## Choice of the share of Se replaced by S for a wanted Young's modulus in Se (Pm-3m)

For Se (Pm-3m), a Young's modulus of 66 GPa is wanted, within 3 GPa. The share of Se replaced by S that gives it is found from PET-OMat-S calculations in UPET. Calculations can be carried out at 0, 25, 75 and 100 %, and at no other settings.

At 0 %, a first value of 12 GPa is obtained. Too low a value was returned by the first run. That run had been made at an extreme setting. For this reason the remaining candidates all lie on one side, and 25 % is taken next. The result is 22 GPa. The last step went the right way, but not far enough. So 100 % is tried, further on. It gives 65 GPa. The result is close enough to 66 GPa, and the search is complete.